The lattice parameter c of MnFe2Co (P4mm) is to be brought to 6.020 Å, within 0.007 Å, by adjusting the share of Co replaced by Ni. All runs use r2SCAN in VASP. The runs were restricted to 0, 25, 50, 75 and 100 %, and no other settings can be evaluated.

A first calculation is made at 0 %, with the result 6.054 Å. An extreme setting was used for the first run, and the resulting value exceeded the target. The remaining settings all lie on one side of it. Of these, 25 % came next and gave 6.019 Å. This lies within the tolerance, and the search ends here. Interpolation between the calculated points gives about 24.3 % for a value of exactly 6.020 Å.